### Change in volume per atom of NiAu3 (Cu3Au type) as a function of pressure

Calculations in GPAW 26.7.0 with PBEsol are used here. They should find the pressure at which NiAu3 (Cu3Au type) reaches a change in volume per atom of -2.00 %, within 0.10 %. Only a limited set of settings is available. It consists of 2, 4, 6 and 8 GPa.

The first run, at 6 GPa, gives -2.98 %.

The result is too low. One run says nothing about direction. So 4 GPa is tried. The result is -2.05 %.

This is within the tolerance. The search ends.